Which of 11 crystals that contain bromine has a volume per atom of 41.69 Å³, within 0.60 Å³? The volume per atom is calculated for one candidate at a time, with PET-MAD-S 1.6 in UPET 0.3.1.

Below, the mean atomic mass, already known for every candidate, is listed.

<table>
<tr><th>candidate</th><th>structure</th><th>mean atomic mass (u)</th></tr>
<tr><td>NaAgBr2</td><td>P3m1</td><td>72.7</td></tr>
<tr><td>Ba5Br8Cl2</td><td>P4/n</td><td>93.1</td></tr>
<tr><td>KLi3Tl2I3Br3</td><td>Cm</td><td>90.8</td></tr>
<tr><td>AgBr</td><td>rock salt</td><td>93.9</td></tr>
<tr><td>Cs2SnI4BrCl</td><td>I4mm</td><td>111.9</td></tr>
<tr><td>Pb2CBr2O3</td><td>P4/mbm</td><td>79.3</td></tr>
<tr><td>CsTlHBr</td><td>P4mm</td><td>104.6</td></tr>
<tr><td>Na3BrCl2</td><td>Immm</td><td>36.6</td></tr>
<tr><td>Cs2LiBiBr6</td><td>Fm-3m</td><td>96.1</td></tr>
<tr><td>PdPtBr8</td><td>Imm2</td><td>94.1</td></tr>
<tr><td>TlBr</td><td>CsCl type</td><td>142.1</td></tr>
</table>

The choice was guided by earlier results for crystals that contain bromine, in which the volume per atom is mostly larger where the mean atomic mass is higher.

1. Na3BrCl2 is calculated first. A volume per atom of 23.42 Å³ is obtained.
2. The last value lies below the target. Moving to a higher mean atomic mass, CsTlHBr (104.6 u) is calculated, and 37.20 Å³ is obtained.
3. Since the value is too low, a candidate with a higher mean atomic mass is chosen. Cs2SnI4BrCl (111.9 u) gives 41.56 Å³.

The target of 41.69 Å³ is matched within the tolerance by this crystal, and the search was closed after three runs.